The aim is to find the biaxial strain in the (100) plane that gives Al3InSb4 (Pmm2) a band gap of 1.366 eV, within 0.008 eV. This is worked out with a series of calculations using HSE06@PBE in GPAW. The crystal structures were relaxed beforehand with PBE, a different method from the one used for these values. The choice is limited to the settings that can actually be calculated, namely -2.25, -1.5, -0.75 and 0 %.

The first run, at -1.5 %, gives 1.299 eV. It is too low so far, but one run alone cannot tell us which way to move. A second run at -0.75 % gives 1.365 eV. That is within the tolerance, so the search ends here after two runs.